## Searching crystals of three elements for a target maximum zone-centre phonon frequency without LO shift

Which of 9 crystals of three elements has a maximum zone-centre phonon frequency without LO shift of 670 cm⁻¹, within 20 cm⁻¹? We calculate the maximum zone-centre phonon frequency without LO shift one candidate at a time with MACE-MPA-0 in MACE.

The table below lists the mean nearest-neighbour distance of each candidate from earlier calculations.

```
candidate        mean nearest-neighbour distance (Å)
Hf3WO8 (Cmmm)                                   2.09
TaNbSe5 (Pmm2)                                  2.48
Sc2BN3 (P-3m1)                                  2.10
Be2PbS3 (P-3m1)                                 2.43
ScAlO3 (R-3c)                                   1.93
Hf4CN (Cmmm)                                    2.25
Cr6CoMo (P-6m2)                                 2.33
NbVC2 (P4/mmm)                                  2.17
MgHgS2 (R3m)                                    2.50
```

Earlier results for crystals of three elements suggest a rule of thumb. If the mean nearest-neighbour distance is larger, the maximum zone-centre phonon frequency without LO shift is mostly lower, and this steers the search. We start with TaNbSe5, which gives 218 cm⁻¹. Too low, so we pick Hf3WO8, with a smaller mean nearest-neighbour distance of 2.09 Å, and get 709 cm⁻¹. Fitting a straight line to the last two results gives about 2.12 Å for the mean nearest-neighbour distance. The closest candidate left is Sc2BN3 (2.10 Å), which yields 680 cm⁻¹. That hits the target: Sc2BN3 gives 680 cm⁻¹, and the search ends after three runs.